## Finding a target change in volume per atom among point defects in crystals that contain sulfur

The aim is to find, among 15 point defects in crystals that contain sulfur, one with a change in volume per atom of 2.0 % (tolerance 0.3 %). Each candidate is calculated in turn with PBE+D3(BJ) in GPAW.

For reference, here is the distance to the site's neighbours of every candidate, taken from earlier calculations:

| candidate | crystal structure | defect | mean distance to neighbours (Å) |
|---|---|---|---|
| W2TeS3 | R3m | Ga-doped, cell of 24 atoms | 2.583 |
| PtSn2S6 | P-3m1 | As-doped, cell of 36 atoms | 2.483 |
| W4Se3S5 | P3m1 | Nb-doped, cell of 36 atoms | 2.497 |
| MoSeS | P3m1 | 8.33% Sb | 2.646 |
| WMoS4 | P-6m2 | I-doped, cell of 24 atoms | 2.788 |
| W2Se3S | P-3m1 | 25% P | 2.412 |
| PtSeS | P2/m | 25% Sb | 2.654 |
| Pt2Se3S | P3m1 | 16.7% I | 2.781 |
| HfSnS4 | C2/m | 25% Al | 2.456 |
| Hf2TeSeS2 | Pm | Ta-doped, cell of 24 atoms | 2.520 |
| Ga2In2SeS3 | P3m1 | Cl-doped, cell of 32 atoms | 2.682 |
| Mo4Te2SeS5 | P3m1 | 25% Bi | 2.709 |
| TaMoS4 | P-6m2 | Sb-doped, cell of 24 atoms | 2.921 |
| TaMoSeS3 | P3m1 | Sc-doped, cell of 24 atoms | 2.517 |
| Ta2Mo2SeS7 | P3m1 | P-doped, cell of 36 atoms | 2.442 |

For point defects in crystals that contain sulfur, previous results show a trend: larger distance to the site's neighbours, mostly larger change in volume per atom. The choice of candidates follows it.

I started with P-doped Ta2Mo2SeS7. Result: 0.0 %. Too low, so next a crystal with a larger distance to the site's neighbours: Ta-doped Hf2TeSeS2 (2.520 Å), which gives −1.8 %. For Ta-doped Hf2TeSeS2 the value moved away from the target. The tendency with distance to the site's neighbours does not hold here. Since the value is too low, a larger distance to the site's neighbours is needed. Mo4Te2SeS5 with 25% Bi, with 2.709 Å, gives 8.3 %. A straight line through the last two results puts the target at a distance to the site's neighbours of about 2.591 Å. The closest remaining candidate is Ga-doped W2TeS3 (2.583 Å), which gives 2.0 %. That is close enough to 2.0 % to be within the tolerance, so this crystal is the one sought.